Target: a minimum optical phonon frequency of 138.37 cm⁻¹ for HfGeO4 (Cmmm), within 0.30 cm⁻¹. Setting to vary: biaxial strain in the (001) plane. Each value is calculated with SevenNet-l3i5 in SevenNet 0.13.0. The setting is limited to a fixed set. It can take -3, -1.5, 0, +1.5 and +3 %, and nothing in between.

First run: 0 %. Result: 136.28 cm⁻¹.

This is too low. One run does not show which way to go. So a second run is made at +3 %. It gives 138.32 cm⁻¹.

The result lies within the tolerance, so the search is over.